# Finding the pressure that gives AlRh (CsCl type) its wanted density

This search asks at which pressure AlRh (CsCl type) reaches a density of 8.27 g/cm³, within 0.03 g/cm³. GPAW 26.7.0 with r2SCAN supplies the values. The available runs use 0, 5, 10 and 15 GPa, and nothing lies in between.

A first run at 0 GPa returns 8.08 g/cm³. The current result is too low. Since pressure raises the density, the next run moves to 5 GPa, which gives 8.26 g/cm³. The result falls within the tolerance, which completes the search.